Here the question is which of 8 crystals of space group P4/mmm gives a maximum zone-centre phonon frequency without LO shift of 390 cm⁻¹. A deviation of 9 cm⁻¹ is allowed. The maximum zone-centre phonon frequency without LO shift is calculated candidate by candidate, using HSE06 in the unnamed plane-wave code. The table below shows the volume per atom for each candidate. These values come from earlier calculations.

```
candidate  volume per atom (Å³)
Nb5Co4W                    14.4
Ti2CuMo                    15.2
In2Co                      19.0
La2CuAg                    26.6
Y3Zn2Au                    23.1
Y3Zn2Cu                    22.5
Y3Zn2Ag                    23.4
Al3Rh2Ru                   13.1
```

Earlier results cover crystals of space group P4/mmm. In them, the maximum zone-centre phonon frequency without LO shift is mostly lower where the volume per atom is larger. This helps decide which candidate to try. The search begins with La2CuAg. The maximum zone-centre phonon frequency without LO shift is 107 cm⁻¹. Too low. The next candidate needs a smaller volume per atom. That is Al3Rh2Ru, at 13.1 Å³. Its result is 405 cm⁻¹. A straight line through the last two results puts the target at a volume per atom of about 13.8 Å³. Among the crystals left, Nb5Co4W comes nearest, at 14.4 Å³. It gives 253 cm⁻¹. In all, three runs were made. None of them gave the wanted crystal. By the rule that guided the search, its volume per atom should be between 13.1 Å³ and 14.4 Å³. No untried candidate has a volume per atom in that range. The closest value, 405 cm⁻¹, was found for Al3Rh2Ru.